The goal is a lattice parameter a of 3.1773 Å, to within 0.0500 Å, among 10 crystals of space group Pmmm that contain oxygen. Candidates are calculated one after another with r2SCAN+rVV10 in the unnamed plane-wave code.

For all candidates, the mean atomic mass is known in advance:

| candidate | mean atomic mass (u) |
|---|---|
| ZrHfGe2O8 | 45.25 |
| ZrHfTi2O8 | 41.12 |
| SrHfSnPbO6 | 68.80 |
| ZrHfSi2O8 | 37.82 |
| SiGe3O8 | 31.16 |
| SrHfTiPbO6 | 61.72 |
| TiGe3O8 | 32.81 |
| Ge3SnO8 | 38.72 |
| SrCaHfSnO6 | 52.09 |
| BaSrHfSnO6 | 61.81 |

Among crystals of space group Pmmm that contain oxygen, a higher mean atomic mass has mostly gone with a larger lattice parameter a in earlier results, and the search uses this. Starting with Ge3SnO8, the lattice parameter a comes out at 2.9550 Å. The value falls short of the target, so the next candidate has a higher mean atomic mass. ZrHfGe2O8, at 45.25 u, gives 3.0616 Å. The linear estimate is a mean atomic mass of about 52.34 u. Of the remaining candidates, SrCaHfSnO6 comes closest with 52.09 u, and it gives 4.0732 Å. The search for the target of 3.1773 Å ends without a result. Based on the results and the guiding rule, the mean atomic mass should be between 45.25 u and 52.09 u. None of the untried candidates has a value there. The best result was 3.0616 Å, for ZrHfGe2O8.